The maximum gap near the Fermi level of CdCl2 (sheet) is to reach 3.043 eV, within 0.030 eV, by choice of the share of Cd replaced by Sb. Runs use PBEsol in VASP 6.6.1. The available settings are limited to 0, 8.33, 14.29 and 25 %.

The first run, at 8.33 %, gives 3.101 eV. Too high, with no direction known from one run. A second run at 14.29 % yields 3.032 eV. This meets the target within the tolerance. The search ends after two runs. An interpolation between runs gives about 13.34 % for exactly 3.043 eV.